Calculations with GFN1-xTB in tblite are used to search 14 crystals of four elements for a minimum optical phonon frequency of 73.47 cm⁻¹, within 3.00 cm⁻¹. One candidate is calculated at a time.

The table below lists the bulk modulus of each candidate, as known from earlier calculations.

```
candidate   structure  bulk modulus (GPa)
B4SbAs2P        P-42m              146.19
TaW2MoS8         Pmm2               60.63
AlGa5SbAs5         Pm               58.00
Al4Ga4P7N          Cm               70.14
Al4Ga4SbP7         Pm               68.21
ScGa3In4N8         Pm               87.16
GaInAsP3         P3m1               61.60
Ga5InSbAs5       P3m1               58.48
Ga5InAs3P3       P3m1               65.21
Al2GaAsP2       I-4m2               68.33
AlGa3SbP3         R3m               67.85
B5SbAs2P2       I-4m2              152.80
Al2Ga5As6P        R3m               54.17
YAl2Ga5O12         R3              126.79
```

Within crystals of four elements, earlier results show a higher minimum optical phonon frequency for most of those with a higher bulk modulus. This serves as a guide in choosing among the candidates.

The first candidate is AlGa3SbP3, whose minimum optical phonon frequency comes out as 66.47 cm⁻¹. With the result too low, a candidate with a higher bulk modulus is selected, namely Al4Ga4P7N at 70.14 GPa. It yields 58.04 cm⁻¹. The result for Al4Ga4P7N moved away from the target, contrary to the rule of thumb. This indicates that the bulk modulus is not the sole factor. The search continues. To raise the result, the next crystal has a higher bulk modulus: YAl2Ga5O12, at 126.79 GPa. Its calculation gives 73.78 cm⁻¹. The crystal sought has thus been found after three runs.